Finding the strain along [100] under uniaxial stress that gives SiO2 (C222_1) the wanted transverse strain

Our goal here: a transverse strain of 0.14 % for SiO2 (C222_1), within 0.02 %, by choosing the right strain along [100] under uniaxial stress. All runs are done with Tersoff in LAMMPS. The available settings are -2, -1, +1 and +2 %. Nothing in between can be computed.

The first setting is −2 %, which gives 0.27 %. The result so far is too high. Since a crystal that is stretched in one direction usually shrinks across it, the next run uses +1 %, which gives −0.12 %. The linear estimate from the last two runs is about −1.0 %. At −1 %, the nearest available setting, we get 0.13 %. The result lies within the tolerance, which completes the search.